Pressure as a control on the mean nearest-neighbour distance of ZrWN2 (P4/mmm)

Using PBEsol in VASP 6.6.1, we look for the pressure that brings the mean nearest-neighbour distance of ZrWN2 (P4/mmm) to 2.2079 Å, allowing a tolerance of 0.0005 Å. Calculations are available only at the following settings: 0, 1.5, 3 and 4.5 GPa.

The first run, at 0 GPa, gives 2.2113 Å. The current value is too high, and the physics offers a clear guide here: pressure usually brings the atoms closer together. Following this, the search turns to 3 GPa, where the value is 2.2045 Å. From a linear estimate based on the last two runs, the target should lie near 1.5 GPa. A run at the nearest available setting, 1.5 GPa, gives 2.2079 Å. The value falls within the tolerance, and the search stops here, having used three runs.